The target is a band gap of 4.02 eV, within 0.20 eV. There are 13 crystals that contain titanium to choose from. Candidates are calculated one by one, using PBE in GPAW with local orbitals. These calculations used fixed structures. They had been relaxed earlier with PBEsol.

The table below shows the known mean atomic mass of each candidate.

```
candidate    structure  mean atomic mass (u)
CaTi2SnO6         Pmm2                 35.05
ZrHfTi2Si8          Cm                 49.18
Ti4AlSnC2        P-6m2                 45.15
MgTi2O5           Cmcm                 25.00
Ti3SiSe8          C2/m                 66.95
ZrTiO4          P2_1/c                 33.85
TiSe2O6         P2_1/c                 33.53
ZrTiSi4           Amm2                 41.91
TiSi2O6           C222                 22.23
SrCaTi2O6         Pmm2                 31.94
HfTi2Si3O12         P1                 30.58
Ti3NbO8           C222                 30.37
TiGe2O6         I4/mmm                 32.12
```

For crystals that contain titanium, earlier results link two properties. When the mean atomic mass is higher, the band gap is mostly smaller. The search follows this trend. The first candidate is SrCaTi2O6. Its band gap comes out at 1.93 eV. That is too low. So the next crystal should have a lower mean atomic mass. The choice is TiSi2O6, with a mean atomic mass of 22.23 u. It gives 4.08 eV. This crystal meets the target of 4.02 eV. The search is complete.